Which biaxial strain in the (001) plane gives CuInS2 (I-42d) a density of 4.676 g/cm³, within 0.005 g/cm³? We address this with r2SCAN calculations in the unnamed plane-wave code. Calculations are available only at 0, +1, +2 and +3 %.

We begin with 0 %, which gives 4.746 g/cm³.

The result to date is too high. The next step follows from the fact that stretching a crystal usually lowers its density. Setting +2 % gives 4.686 g/cm³.

The last step approached the target without reaching it. We push on to +3 % and obtain 4.661 g/cm³.

No available setting meets the target. The neighbouring settings +2 % and +3 % bracket 4.676 g/cm³, but both miss the tolerance. +2 % comes closest and gives 4.686 g/cm³. A straight line between the two results crosses the target near +2.4 %.

The runs described above are collected below in the order performed.

| strain (%) | density (g/cm³) |
|---|---|
| 0 | 4.746 |
| 2 | 4.686 |
| 3 | 4.661 |